The question was at which biaxial strain in the (001) plane the mean nearest-neighbour distance of Ta4Nb4SiCN4 (C222) reaches 2.1427 Å, within 0.0030 Å. I answered it with PET-MAD-S 1.6 calculations in UPET. Keep in mind that the calculations can only be done at -4.5, -3, -1.5 and 0 %.

The first run, at 0 %, gave 2.1594 Å.

With the current value too high, and given that stretching a crystal usually moves its atoms apart, the sensible next step was -1.5 %. It produced 2.1421 Å.

That was close enough, so the search ended after two runs.

Exactly 2.1427 Å should lie at about -1.45 %, interpolating between the runs.